Goal: find, among 10 crystals of space group P2_1/c that contain oxygen, one with a lattice parameter b of 4.889 Å (±0.040 Å). Each candidate is calculated in turn with PBE in GPAW 26.7.0.

The table gives the mean atomic mass, known beforehand for all candidates.

| candidate | mean atomic mass (u) |
|---|---|
| Ge2O3 | 38.7 |
| HfTiO4 | 48.4 |
| GeSnO4 | 42.6 |
| Sr2ZrHfO6 | 54.1 |
| NbWO4 | 56.8 |
| ZrHfO4 | 55.6 |
| TaNO | 70.3 |
| TiO2 | 26.6 |
| Pb2O3 | 92.5 |
| Sn2O3 | 57.1 |

Among crystals of space group P2_1/c that contain oxygen, those with a higher mean atomic mass have mostly had a larger lattice parameter b in earlier results. That guides which candidate to try.

First up: Sn2O3, giving 5.456 Å.

Since the value is too high, the next candidate is Ge2O3, whose mean atomic mass is lower (38.7 u). Result: 4.962 Å.

Too high. A lower mean atomic mass should help, so TiO2 (26.6 u) comes next and yields 4.910 Å.

It matches 4.889 Å, which ends the search after three runs.